Which of 11 crystals of three elements has a shear modulus of 22 GPa, within 2 GPa? The shear modulus is calculated with MACE-MPA-0+D3(BJ) in MACE, one candidate at a time.

The table below lists the candidates together with their formation energy, as obtained in earlier calculations.

| candidate | structure | formation energy (eV/atom) |
|---|---|---|
| ZrHf4S10 | C2/m | -1.689 |
| YNbO4 | P2_1 | -3.217 |
| Bi3AsSe6 | Cm | -0.358 |
| ZrSn3S8 | C2/m | -0.804 |
| Ca2PtO4 | Pbam | -2.241 |
| NaTaO3 | P4/mbm | -2.857 |
| Sn2TeS3 | R-3m | -0.420 |
| Sb4Te3S3 | R3m | -0.248 |
| RbZnCl3 | P6_3/mmc | -1.689 |
| NaNbO3 | R-3 | -2.615 |
| W4MoS10 | Cm | -0.965 |

For crystals of three elements, earlier work suggests a general tendency: where the formation energy is higher, the shear modulus is mostly lower. The search makes use of this.

The search starts with Ca2PtO4, which gives 55 GPa. With the value above the target, W4MoS10 is chosen for its higher formation energy of -0.965 eV/atom. Its result is 39 GPa. Too high, then. Moving to a higher formation energy leads to Bi3AsSe6 (-0.358 eV/atom), for which the calculation returns 15 GPa. Linear estimation gives a formation energy of about -0.535 eV/atom for the target. Among the candidates left, Sn2TeS3 lies nearest at -0.420 eV/atom, and its result is 21 GPa. With this value close to 22 GPa, the search has found its crystal after four runs.